Which biaxial strain in the (0001) plane gives MoSe2 (P6_3/mmc) a band gap of 0.76 eV? The tolerance is 0.01 eV. Runs with PBE+D3(BJ) in the unnamed plane-wave code settle this. The permitted settings are -1.6, -0.8, 0, +0.8 and +1.6 %. Runs at other settings are not possible.

Run one is at 0 %. It gives 0.74 eV.

This is too low. One run does not show which way to go. A second run at +0.8 % gives 0.72 eV.

The last two runs define a straight line. It meets the target at about -0.80 %. At -0.8 %, the nearest setting, the value is 0.76 eV.

The result matches the target of 0.76 eV within the tolerance. The search stops after three runs.